Finding the pressure that gives TiWTe3Se (P3m1) a target density

Calculations with rev-vdW-DF2 in VASP are used to find out at which pressure the density of TiWTe3Se (P3m1) equals 8.06 g/cm³, to within 0.03 g/cm³. The set of settings for which runs can be carried out is fixed to 0, 1, 2 and 3 GPa.

The search starts at 0 GPa, where the result is 7.64 g/cm³.

So far the value is too low. It is known that pressure raises the density, and this points to 1 GPa as the next setting. The run there returns 7.91 g/cm³.

A linear estimate from the last two results places the target near 1.6 GPa. The next run is therefore at 2 GPa, the closest setting available, and it gives 8.07 g/cm³.

This value matches 8.06 g/cm³ within the tolerance, which ends the search.